### Locating a crystal of specified transverse speed of sound among crystals that contain fluorine

Among 11 crystals that contain fluorine, one is sought whose transverse speed of sound lies within 0.070 km/s of 1.452 km/s. The transverse speed of sound is obtained candidate by candidate from PET-MAD-S 1.6 calculations in UPET.

The following table gives the known mean atomic mass of every candidate.

```json
[
  {"candidate": "Ge3SnF8", "structure": "C2", "mean atomic mass (u)": 40.7},
  {"candidate": "Cs3BiAs2F18", "structure": "P-3", "mean atomic mass (u)": 45.8},
  {"candidate": "Sc2BiF9", "structure": "Cmmm", "mean atomic mass (u)": 39.2},
  {"candidate": "Ca3PbF8", "structure": "P4/mmm", "mean atomic mass (u)": 40.0},
  {"candidate": "Na3ClF2", "structure": "C2/c", "mean atomic mass (u)": 23.7},
  {"candidate": "NaAgF2", "structure": "R-3m", "mean atomic mass (u)": 42.2},
  {"candidate": "Zr2HfMoF12", "structure": "R-3m", "mean atomic mass (u)": 42.8},
  {"candidate": "AgBiF4", "structure": "Pmn2_1", "mean atomic mass (u)": 65.5},
  {"candidate": "Cs2HF", "structure": "R-3m", "mean atomic mass (u)": 71.5},
  {"candidate": "Cd2NF", "structure": "R-3m", "mean atomic mass (u)": 64.5},
  {"candidate": "Ca2MgF6", "structure": "P-3m1", "mean atomic mass (u)": 24.3}
]
```

Among crystals that contain fluorine, a higher mean atomic mass has mostly gone with a lower transverse speed of sound in earlier results, and the choice is guided by this.

The first calculation, for Zr2HfMoF12, yields 2.766 km/s. With the result above the target, Cs2HF follows, having a mean atomic mass of 71.5 u, which is higher. Its result is 1.477 km/s. As the value meets the target of 1.452 km/s within the tolerance, the search ends with this crystal.